## Target minimum direct gap for Sc2Ge2Te3S2 (Cm): a search over pressure

Using WC in SIESTA, I look for the pressure at which Sc2Ge2Te3S2 (Cm) reaches a minimum direct gap of 0.411 eV, within 0.010 eV. Available settings: 0, 1.5, 3 and 6 GPa. Calculations at other settings are not possible.

My first run is at 0 GPa. It gives 0.518 eV. My first run used the setting at one end of the range, and its result came out too high. That leaves only settings on one side, so I ran 1.5 GPa next, which gives 0.418 eV. This result lies within the tolerance of the target, and I stop after two runs.